**A crystal with a given minimum direct gap among crystals that contain silicon**

This section looks for a minimum direct gap of 2.102 eV among 9 crystals that contain silicon, with a tolerance of 0.100 eV. Calculations use r2SCAN in VASP and are done one by one. The crystal structures were relaxed beforehand with PBEsol. The table below gives the known mean atomic mass for each candidate.

| candidate | structure | mean atomic mass (u) |
|---|---|---|
| Y6ZnSiN8 | Pm | 46 |
| SiGeSn2O8 | Cmmm | 39 |
| SiGeO4 | Pmn2_1 | 27 |
| Hf3SiO8 | Pmmm | 58 |
| HfSi3C4 | P3m1 | 39 |
| YNbSi2O8 | I-4 | 30 |
| Zr3Si3N8 | R3 | 34 |
| HfSi3O8 | C2/m | 33 |
| Si3Ge | P2/m | 39 |

Among crystals that contain silicon, earlier results link a higher mean atomic mass to a smaller minimum direct gap in most cases. We use this to choose. The first candidate is YNbSi2O8. Its minimum direct gap comes out at 3.188 eV. Too high. Next is SiGeSn2O8, whose mean atomic mass is higher at 39 u. The result is 2.156 eV. This crystal matches the target. No further candidates are needed.